Worked example: searching crystals that contain ruthenium for a target density of states near the Fermi level

Let us find, among 10 crystals that contain ruthenium, one whose density of states near the Fermi level is 0.62 states/eV per atom within 0.02 states/eV per atom. We calculate the candidates one by one with r2SCAN in VASP 6.6.1. The structures used here were relaxed beforehand with PBE. Each candidate's mean atomic mass is known in advance and listed here.

| candidate | mean atomic mass (u) |
|---|---|
| Co2NiRuSi4 (R-3m) | 49 |
| TiAlRu2 (P4/mmm) | 69 |
| RuWN (P4/nmm) | 100 |
| CoIrRu (Imm2) | 117 |
| NiPd2RuGe2 (P-4m2) | 86 |
| Ti2Al3Ru3 (P-4m2) | 60 |
| Ru4GeC3 (R3m) | 64 |
| Ba2VRuO6 (P4/mmm) | 52 |
| BaSrTiRuO6 (F-43m) | 47 |
| RuBiO3 (R3c) | 72 |

For crystals that contain ruthenium, earlier results show the mean atomic mass and the density of states near the Fermi level mostly rising together, so a higher mean atomic mass suggests a higher density of states near the Fermi level. That guides our choice.

1. The first candidate is Ba2VRuO6. Its density of states near the Fermi level comes out as 0.24 states/eV per atom.
2. Since the result is too low, NiPd2RuGe2 comes next. Its mean atomic mass of 86 u is higher. The calculation gives 0.74 states/eV per atom.
3. From the last two results, a straight line points to a mean atomic mass of about 78 u. Among those left, RuBiO3 is closest with 72 u. The calculation gives 0.65 states/eV per atom.
4. Using a linear estimate through the last two points, we aim for a mean atomic mass of about 67 u. That leads us to TiAlRu2, with 69 u, and the result is 0.61 states/eV per atom.

So this crystal is the one we were looking for.